At which biaxial strain in the (0001) plane does the volume per atom of GaInS2 (P-6m2) come to 24.83 Å³, within 0.07 Å³? Calculations with PBE+D3(BJ) in VASP answer this. Runs are available only at the following settings: 0, +1.5, +3 and +4.5 %.

A first run at 0 % yields 23.82 Å³. Going to +1.5 % is the natural next step, because the value is too low and stretching a crystal usually gives it more volume. The run at +1.5 % gives 24.33 Å³. From a straight line through the two latest results, the target should be reached at roughly +3.0 %. At +3 %, the nearest setting available, the result is 24.81 Å³. That is within the tolerance, so the search ends here.